To see where the density of Y2HfTiO7 (Cm) comes to 6.008 g/cm³ within 0.020 g/cm³, I varied the pressure and calculated each case with PBE in the unnamed plane-wave code. Runs are possible only at 0, 2.5, 5 and 10 GPa.

I began with 5 GPa, which gave 6.268 g/cm³. The last result was too high, and since pressure raises the density, 0 GPa was the sensible next setting. That run gave 6.019 g/cm³. That falls within the tolerance, so I did not need further runs. It took two runs in all.